Among 8 crystals that contain aluminium, we seek one whose formation energy is -3.051 eV/atom within 0.100 eV/atom, calculating candidates one by one with r2SCAN in the unnamed plane-wave code.

Previous calculations provide the volume per atom for all of the candidates. These values are given below.

| candidate | structure | volume per atom (Å³) |
|---|---|---|
| AlInO3 | R3 | 10.803 |
| Al3Ga5N8 | P3m1 | 11.014 |
| Al3Ga2Sb2As3 | R3m | 25.328 |
| AlNi4Ge3 | Im-3m | 12.250 |
| NbAlO4 | Pbcn | 10.034 |
| AlIn3P2N2 | Ima2 | 18.933 |
| NbAl2SbO8 | Cm | 11.745 |
| Nb3Al | Pm-3n | 17.417 |

Which candidate to try is decided with reference to crystals that contain aluminium, for which earlier work shows that a larger volume per atom is mostly accompanied by a higher formation energy.

The calculation for Al3Ga5N8, the first candidate, yields -1.014 eV/atom. The next candidate, NbAlO4, has a smaller volume per atom, namely 10.034 Å³, since the last result was too high. Its value is -3.076 eV/atom. This is the crystal that was sought, and the search ends after two runs.